**Worked example: tuning the lattice parameter b of SiGeC (C2/m) through the share of Si replaced by Ga**

Suppose we need SiGeC (C2/m) with a lattice parameter b of 3.257 Å, within 0.006 Å. Which share of Si replaced by Ga achieves this? Calculations with PET-OMAD-S in UPET will tell. Calculations are available only at the following settings: 0, 8.33, 12.5 and 25 %.

The first run, at 0 %, gives 3.373 Å. Here the first result is too high, and it came from an extreme setting. That leaves settings on one side only. Taking 12.5 % next, we obtain 3.313 Å. Drawing a straight line through the last two points gives an estimate of about 24.2 %. We run the nearest setting, 25 %, and get 3.254 Å. This is within the tolerance, so the search ends.